The aim is a density of 6.15 g/cm³ for NbMoO4 (C2/m), within 0.03 g/cm³, and the biaxial strain in the (010) plane needed for it is determined by calculation (r2SCAN, VASP 6.6.1). For this question, results can be obtained at -2.4, -1.2, 0, +1.2 and +2.4 % only.

A first run was made at +2.4 %, giving 5.87 g/cm³. The value obtained so far is too low. Since stretching a crystal usually lowers its density, the next run is made with 0 %, which gives 6.13 g/cm³. The tolerance is met, so the search is ended here.